The question is which of 12 crystals that contain scandium has an elastic constant C44 of 147.73 GPa, to within 5.00 GPa. We answer it with PBEsol calculations in the unnamed code, one candidate at a time. Earlier calculations provide the volume per atom for every candidate, as the following table shows.

```
candidate          volume per atom (Å³)
Sc3AlN4 (P4/mmm)                   10.5
LuScO3 (R-3c)                      13.1
Sc3AlCu2 (P4/mmm)                  17.3
ScAlAu (P6_3mc)                    17.9
ScS (rock salt)                    17.0
MgSc (CsCl type)                   22.6
Sc3NbN4 (Pm-3m)                    10.8
Ca2ScBiO6 (R-3)                    13.1
LaScAl2O6 (P-3m1)                  11.8
Sc2AlN3 (P-3m1)                    10.2
Sc6O (P-31m)                       20.1
Sc4GaPt3 (R-3m)                    17.6
```

The choice follows a trend from earlier results for crystals that contain scandium: those with a larger volume per atom mostly show a lower elastic constant C44.

For LaScAl2O6, the first candidate, we obtain an elastic constant C44 of 119.19 GPa.

Since the result is too low, the next candidate has a smaller volume per atom. For Sc2AlN3 (10.2 Å³), we obtain 147.04 GPa.

With this result, the search finds the crystal that matches the target of 147.73 GPa.